# Strain along [1-100] under uniaxial stress as a route to a target uniaxial stress in HfSe2 (CdI2 type)

To find the strain along [1-100] under uniaxial stress that brings the uniaxial stress of HfSe2 (CdI2 type) to -0.9 GPa within 0.2 GPa, runs with PET-MAD-S 1.6+D3(BJ) in UPET 0.3.1 are made at several settings. Runs could be performed at -1.6, -0.8, +0.8 and +1.6 % and at no other settings.

Starting at +0.8 %, the value obtained is 0.8 GPa.

The value so far was too high. Since more stretching needs more tensile stress, the next run moved to -1.6 %, which gave -1.9 GPa.

On a straight line through the two latest results, the target falls at about -0.71 %, and the run at -0.8 %, the nearest available setting, gives -0.9 GPa.

Since this is within the tolerance of the target value, the search was complete after three runs.